Density of TiSb2 (I4/mcm) as a function of biaxial strain in the (001) plane

At which biaxial strain in the (001) plane does the density of TiSb2 (I4/mcm) reach 7.602 g/cm³, within 0.007 g/cm³? PBEsol calculations in VASP 6.6.1 are used to find out. Runs are restricted to 0, +0.5, +1 and +1.5 %, with no intermediate settings possible.

We start at +0.5 % and obtain 7.646 g/cm³.

The search moves to +1 %, because the value is too high and stretching a crystal usually lowers its density. The result there is 7.601 g/cm³. The tolerance is met, and the search concludes.